Runs with PBEsol in the unnamed plane-wave code determine the pressure at which YbWSnO6 (P4mm) has a volume per atom of 13.187 Å³, within 0.030 Å³. Runs are possible at 0, 3, 6 and 9 GPa only.

The search begins at 6 GPa, which yields 12.997 Å³.

The value so far is too low. Since pressure lowers the volume per atom, the search moves to 3 GPa, which gives 13.188 Å³. This meets the target of 13.187 Å³ within the tolerance, so no further run follows.